The question was at which biaxial strain in its plane the film height of PtSeS (single layer) would be 2.716 Å, with a tolerance of 0.010 Å. It was answered by runs with r2SCAN in VASP. Only the settings -3, -1.5, 0, +1.5 and +3 % were open to calculation.

The run at 0 % came first and gave 2.652 Å.

The result was too low, and by itself it could not show the direction to take. A run at +1.5 % followed and gave 2.591 Å.

From the last two runs, a linear estimate placed the target at roughly -1.6 %. The nearest setting available was -1.5 %, which gave 2.717 Å.

The target of 2.716 Å was thereby met within the tolerance, and the search ended after three runs.